## Finding the strain along [001] under uniaxial stress that gives C (diamond) a chosen mean nearest-neighbour distance

Here we look for the strain along [001] under uniaxial stress at which the mean nearest-neighbour distance of C (diamond) equals 1.5637 Å, within 0.0009 Å, based on non-SCC DFTB calculations in DFTB+. Runs are available only at the following settings: 0, +1.5, +3 and +4.5 %.

A first run at +1.5 % yields 1.5512 Å. Going to +4.5 % is the natural next step, because the value is too low and stretching a crystal usually moves its atoms apart. The run at +4.5 % gives 1.5641 Å. That falls within the tolerance, which completes the search in two runs. To hit 1.5637 Å exactly, interpolation between the runs gives a setting of about +4.41 %.